Searching crystals of three elements for a chosen shear modulus

Goal: among 12 crystals of three elements, find one whose shear modulus is 36.49 GPa within 4.00 GPa. Method: LDA calculations in GPAW, one candidate after another. The following table gives the mean nearest-neighbour distance of the candidates, taken from earlier calculations.

| candidate | structure | mean nearest-neighbour distance (Å) |
|---|---|---|
| Sn2SeS | P4/mmm | 2.89 |
| Li2GaAu | F-43m | 2.64 |
| TiAlCu2 | Heusler | 2.55 |
| PbClF | P4/nmm | 2.66 |
| TiBeSi | P6_3/mmc | 2.27 |
| ScPd2Sn | Heusler | 2.78 |
| CaTiO3 | cubic perovskite | 2.06 |
| NaTlF4 | R-3m | 2.20 |
| KNbO2 | P6_3/mmc | 2.23 |
| SrGeO3 | cubic perovskite | 2.04 |
| LaPd2Pb | P4/mmm | 3.01 |
| MgHgS2 | P-4m2 | 2.45 |

The choice is guided by earlier results for crystals of three elements. In these, the crystals with a larger mean nearest-neighbour distance mostly have a lower shear modulus. First, KNbO2 is calculated. The result is a shear modulus of 106.28 GPa. This is too high, so the next candidate should have a larger mean nearest-neighbour distance. We take ScPd2Sn, whose mean nearest-neighbour distance is 2.78 Å. It gives 35.84 GPa. This matches the target of 36.49 GPa within the tolerance, so this crystal is the one we are looking for.